We searched 9 crystals that contain germanium for a crystal whose minimum direct gap equals 0.5 eV to within 0.1 eV, calculating one candidate at a time with PBE in SIESTA 5.4.2. Before the properties were calculated, each structure had been relaxed at the PBEsol level. The mean atomic mass was already known for every candidate and is listed below.

| candidate | structure | mean atomic mass (u) |
|---|---|---|
| SiGe2Sn | I-42d | 73 |
| SiGeO4 | P-42_1m | 27 |
| GeO2 | C222_1 | 35 |
| ZnCdGeSnO6 | R3 | 47 |
| TiGeO4 | P-42_1m | 31 |
| LiTaGeO5 | C2/c | 43 |
| Hf2SiGeO8 | Cmmm | 49 |
| HfGeTe4 | Cmc2_1 | 127 |
| Zr2HfGeO8 | Pmm2 | 47 |

Among crystals that contain germanium, earlier results showed that the minimum direct gap was mostly smaller where the mean atomic mass was higher, and candidates were chosen accordingly.

Starting with Hf2SiGeO8, we obtained 1.5 eV. The next candidate, SiGe2Sn, was chosen for its higher mean atomic mass of 73 u, because the previous value was too high. It gave 0.5 eV. This crystal was therefore the one sought, and the search ended.